A search among crystals that contain lithium for a given band gap

Which of 10 crystals that contain lithium reaches a band gap of 1.6 eV, within 0.1 eV? Each candidate is calculated in turn with LDA in GPAW. Structural relaxation had been carried out separately, with PBE. Already known for each candidate is the mean atomic mass, listed as follows.

```
candidate                  mean atomic mass (u)
Li2TaSbO6 (P4/m)                           41.3
Li2TaSbO6 (R-3)                            41.3
Li2NbBiO6 (R-3)                            41.2
LiTaO3 (cubic perovskite)                  47.2
NaLiTiCu2Se4 (P-42m)                       57.9
Li2TaPO6 (R-3)                             32.2
Li2BiSbO6 (Amm2)                           44.1
LiNbO2 (P6_3/mmc)                          33.0
Li3AlMo2As2O14 (P-1)                       27.9
LiNiSn2 (P-3m1)                            75.8
```

For crystals that contain lithium, earlier results show that a higher mean atomic mass mostly goes with a smaller band gap, and this guides the choice.

1. The search starts with Li2BiSbO6, which gives 0.5 eV.
2. The result is too low, which points to a lower mean atomic mass. The next candidate is therefore Li3AlMo2As2O14, with a mean atomic mass of 27.9 u, and it gives 2.7 eV.
3. Drawn through the last two results, a straight line meets the target at a mean atomic mass of about 36.0 u. Nearest among those left is LiNbO2, at 33.0 u. It yields 1.6 eV.

The crystal sought is thus found, its value meeting the target of 1.6 eV within the tolerance.